Longitudinal speed of sound across crystals of space group Imm2: progress toward a match

We have been working through 10 crystals of space group Imm2 to find one with a longitudinal speed of sound of 3.0 km/s, within 0.1 km/s, by calculating the longitudinal speed of sound of each candidate in turn with PET-MAD-S 1.6 in UPET 0.3.1. Below, each candidate appears with its mean atomic mass, which was available from the outset.

```
candidate    mean atomic mass (u)
GaIn2Sb2As                  103.0
Zn2Hg3Te4Se                 132.2
Ga5As4P                      67.9
Al5As4P                      46.6
Mg3Se2S                      43.8
In5As4P                      90.5
Mg3CdHgSe5                   78.1
Al2Ga2InAs5                  68.3
Zr4NbC3N2                    52.2
ZnHg2S3                      93.8
```

Among crystals of space group Imm2, a higher mean atomic mass has generally gone together with a lower longitudinal speed of sound in earlier results, so the search was steered accordingly. We began with Ga5As4P and obtained a longitudinal speed of sound of 4.9 km/s. That was higher than wanted, so the search continued with ZnHg2S3, which has a higher mean atomic mass at 93.8 u. Its result was 3.6 km/s. A linear estimate from the latest two points places the target at a mean atomic mass of about 105.8 u, and GaIn2Sb2As, whose mean atomic mass of 103.0 u is closest among those left, gave 3.6 km/s. This is too high, so we turned next to a crystal with a higher mean atomic mass, namely Zn2Hg3Te4Se, whose mean atomic mass is 132.2 u. It gave 3.1 km/s. This is the crystal that was sought, so the search ended here after four runs.